## Tuning the change in volume per atom of TiN (rock salt) by pressure

Task: find the pressure at which TiN (rock salt) has a change in volume per atom of −1.93 % ± 0.07 %, using PBEsol in the unnamed plane-wave code. No setting other than 1.5, 3, 4.5 and 6 GPa can be run.

The run at 4.5 GPa comes first and returns −1.44 %. Since one run cannot tell which way lowers the value, the next run is at 1.5 GPa, giving −0.49 %. A straight line through the last two runs reaches the target near 6.0 GPa. The nearest available setting is 6 GPa, which gives −1.90 %. This meets the target: at 6 GPa the value is −1.90 %.